To find the pressure at which Sc2Ge2Te5 (P-3m1) has a lattice parameter c of 16.442 Å (within 0.030 Å), I ran a series of rev-vdW-DF2 calculations with Quantum ESPRESSO. Keep in mind that the available settings are limited to 0, 2, 4, 6 and 8 GPa.

At 4 GPa, the first result is 16.529 Å. At this point the result is too high. We know that pressure usually shortens the lattice parameters, so the search moves to 6 GPa, and that run gives 16.374 Å. The target of 16.442 Å lies between the results for 4 GPa and 6 GPa, which are neighbouring settings, but neither result is within the tolerance. The closest is 6 GPa at 16.374 Å, and a straight line between the two results would reach the target at about 5.1 GPa.